**Films with (0001) faces screened for electron affinity**

The task is to find, among 13 films with (0001) faces, one with an electron affinity of 4.00 eV, within 0.10 eV. Candidates are calculated one by one with HSE06@PBE in GPAW. All structures come from an earlier relaxation with PBE. Earlier calculations give the band gap for each candidate. The values are listed below.

| candidate | crystal structure | film | band gap (eV) |
|---|---|---|---|
| In2S3(0001) | R-3c | 11.9 Å | 1.705 |
| Si15Sb2N18(0001) | – | 7 Å, Sb at the surface | 2.248 |
| In2Rh4S9(0001) | – | 8 Å, In at the surface | 2.015 |
| Si15P2N18(0001) | – | 7 Å, P at the surface | 2.764 |
| AlN(0001) | – | 15 Å, Al at the surface | 4.359 |
| Y2O3(0001) | R-3c | 5.1 Å | 3.477 |
| K3P(0001) | P6_3/mmc | 5.1 Å | 0.755 |
| SrZnCdP2(0001) | – | 15 Å, Zn at the surface | 1.157 |
| Rh4Ir2S9(0001) | – | 8 Å, Ir at the surface | 0.536 |
| LiTaO3(0001) | R-3 | 19.3 Å | 6.292 |
| Ge3N4(0001) | – | 8 Å, N at the surface | 1.864 |
| SiO2(0001) | P3_221 | 18.4 Å | 5.534 |
| Si(0001) | P6_3/mmc | 6.4 Å, H-capped | 1.846 |

For films with (0001) faces, band gap and electron affinity mostly move in opposite directions in earlier results. A larger band gap thus points to a smaller electron affinity. This rule is limited to films with (0001) faces.

1. The search begins with Si15Sb2N18(0001). The result is 3.46 eV.
2. Since the result is too low, the next choice is In2S3(0001), with a smaller band gap of 1.705 eV. The calculation gives 5.68 eV.
3. A linear estimate from the last two results points to a band gap of about 2.116 eV. The closest candidate left is In2Rh4S9(0001), with 2.015 eV. Its result is 4.05 eV.

Its result meets the target of 4.00 eV. This crystal is the answer.